Matching the lattice parameter a of Ga2B2AsN3 (Pmm2) to a target value through the pressure

For Ga2B2AsN3 (Pmm2), the pressure giving a lattice parameter a of 3.062 Å (within 0.001 Å) is determined by a series of rev-vdW-DF2 runs in VASP 6.6.1. Calculations are available for 0, 2, 4, 6 and 8 GPa only.

The search is started at 0 GPa, which gives 3.083 Å. The result is too high, and pressure usually shortens the lattice parameters. The next setting is therefore 4 GPa, for which 3.068 Å is obtained.

Linear estimation from the last two results gives about 5.6 GPa. At 6 GPa, the nearest setting available, 3.061 Å is obtained. This is within the tolerance, and the search is ended.